# Which of the crystals of three elements has the wanted band gap

Among 13 crystals of three elements, I looked for one with a band gap of 1.03 eV, within 0.10 eV. I calculated the band gap with PBEsol+D3(BJ) in GPAW, one candidate at a time. The geometries were relaxed with PBEsol in a separate step before I ran these calculations.

The mean atomic mass of each candidate was already known. I list it below.

<table>
<tr><th>candidate</th><th>mean atomic mass (u)</th></tr>
<tr><td>LiGaTe2 (I-42d)</td><td>83.0</td></tr>
<tr><td>Zn4Te3Se (P-4m2)</td><td>90.4</td></tr>
<tr><td>HgTe4S (Pmmn)</td><td>123.8</td></tr>
<tr><td>Ge2SnN4 (Pm)</td><td>45.7</td></tr>
<tr><td>ZnCdSe2 (P3m1)</td><td>83.9</td></tr>
<tr><td>AlAuO2 (P6_3/mmc)</td><td>64.0</td></tr>
<tr><td>LiInSe2 (I-42d)</td><td>69.9</td></tr>
<tr><td>ZnCd5O6 (P31m)</td><td>60.3</td></tr>
<tr><td>Ca2Au2Pb (P4/mbm)</td><td>136.3</td></tr>
<tr><td>CaZn2P2 (P-3m1)</td><td>46.6</td></tr>
<tr><td>ZnBe3Se4 (P-43m)</td><td>51.0</td></tr>
<tr><td>Al3InO6 (Cm)</td><td>29.2</td></tr>
<tr><td>Al2InAs3 (P3m1)</td><td>65.6</td></tr>
</table>

For crystals of three elements, the earlier data suggest a pattern: the mean atomic mass and the band gap mostly move in opposite directions. So when I needed a smaller band gap, I looked at candidates with a higher mean atomic mass. I calculated Al3InO6 first. The result was 3.16 eV. To bring the value down, I turned to a crystal with a higher mean atomic mass. That was Zn4Te3Se, at 90.4 u, which gave 1.07 eV. That matches the target of 1.03 eV within the tolerance, which makes this crystal the one sought. The search took two runs.